Zr4HfO10 (I4/m): finding the right biaxial strain in the (100) plane for a target band gap

So for Zr4HfO10 (I4/m), we're looking for the biaxial strain in the (100) plane where the band gap comes out at 3.93 eV, within 0.01 eV. The runs are r2SCAN, done in the unnamed plane-wave code. Runs are possible at 0, +0.5, +1 and +1.5 %. That's the full list.

The first run is at +1 %, and it gives 3.78 eV. The value is too low. To see which way it moves, we need a second run. At +1.5 % it's 3.70 eV. A linear estimate from the last two runs says about +0.06 %. Closest available is 0 %. It gives 3.93 eV. 3.93 eV at 0 %. That's close enough to 3.93 eV, and we stop after three runs.